### Among crystals of space group C2/m, a crystal with the wanted effective electron mass

The task is to find, among 12 crystals of space group C2/m, a crystal whose effective electron mass lies within 0.030 mₑ of 0.374 mₑ. Candidates are calculated one after the other with r2SCAN+D3(BJ) in VASP. Earlier calculations give the following minimum direct gap for each of the candidates.

| candidate | minimum direct gap (eV) |
|---|---|
| GaTe | 1.31 |
| PtSn2Se2S4 | 1.35 |
| BiSbTe3 | 0.43 |
| AlTe | 1.97 |
| MgCdH4O4 | 3.62 |
| BiSbSe3 | 0.74 |
| ZrMo2O8 | 3.46 |
| Cd3Bi2S2Cl8 | 3.12 |
| HfSn3S8 | 1.45 |
| Bi6Te7Se2 | 0.75 |
| W2TeS3 | 1.48 |
| ZrSn3S8 | 1.35 |

Among crystals of space group C2/m, a larger minimum direct gap has mostly gone with a larger effective electron mass in earlier results, and the search uses this as a guide.

For the first candidate, BiSbSe3, the calculated effective electron mass is 0.186 mₑ. This is below the target, and W2TeS3 is chosen next for its larger minimum direct gap of 1.48 eV. It yields 0.559 mₑ. According to a straight line through the last two results, a minimum direct gap of about 1.11 eV should meet the target. The closest of the remaining crystals is GaTe, with 1.31 eV, which gives 0.237 mₑ. With the value too low, a candidate with a larger minimum direct gap follows. HfSn3S8, whose minimum direct gap is 1.45 eV, gives 0.475 mₑ. This is above the target, and PtSn2Se2S4 is chosen next for its smaller minimum direct gap of 1.35 eV. It yields 0.350 mₑ. The search ends here, as this crystal is the one that was looked for.